# Volume per atom of SiGe (zinc blende) as a function of pressure

At which pressure does SiGe (zinc blende) attain a volume per atom of 21.396 Å³, to within 0.030 Å³? This was determined from PET-OMat-S calculations performed with UPET 0.3.1. Calculations are available only at the following settings: 0, 0.5, 1, 1.5 and 2 GPa.

We began at 1 GPa, which yields 21.660 Å³. It is known that pressure lowers the volume per atom. As the value so far was too high, the search moved to 1.5 GPa, where the result was 21.517 Å³. Drawing a straight line through the two most recent runs gives an estimate of about 1.92 GPa. The nearest setting available is 2 GPa, which yields 21.381 Å³. This agrees with the target of 21.396 Å³ within the tolerance, and the search ends after three runs.

The calculations described above are listed in the following table in the order in which they were performed.

```json
[
  {"pressure (GPa)": 1, "volume per atom (Å³)": 21.660},
  {"pressure (GPa)": 1.5, "volume per atom (Å³)": 21.517},
  {"pressure (GPa)": 2, "volume per atom (Å³)": 21.381}
]
```